Calculations with PET-MAD-S 1.6+D3(BJ) in UPET 0.3.1 are used to find the biaxial strain in the (001) plane at which the volume per atom of BaCaTi2O6 (P4/mmm) comes to 12.206 Å³, to within 0.010 Å³. Calculations are available only at 0, +0.5, +1 and +1.5 %.

Initially, a run is made at +0.5 %. It returns 12.029 Å³. Because stretching a crystal usually gives it more volume, a value that is too low points to +1 % as the next setting. This run gives 12.114 Å³. A linear estimate from the last two runs places the target at about +1.54 %. The run is made at +1.5 %, the nearest available setting, and gives 12.201 Å³. The value is thus close enough to the target of 12.206 Å³, and the search concludes.